Finding the strain along [100] under uniaxial stress that gives HfTi3Si2Ge2 (Pm) a chosen volume per atom

At which strain along [100] under uniaxial stress does the volume per atom of HfTi3Si2Ge2 (Pm) come to 15.35 Å³, within 0.01 Å³? This is answered with PET-OMAD-S in UPET. Values can be obtained at -3.6, -2.4, -1.2 and 0 %, but not in between.

The first run, at 0 %, gives 15.64 Å³. The result so far is too high. Since stretching a crystal usually gives it more volume, the next setting is -2.4 %. It gives 15.44 Å³. A straight line through the last two runs reaches the target at about -3.5 %. The nearest setting available is -3.6 %. It gives 15.35 Å³. This lies close enough to the target of 15.35 Å³. The search stops after three runs.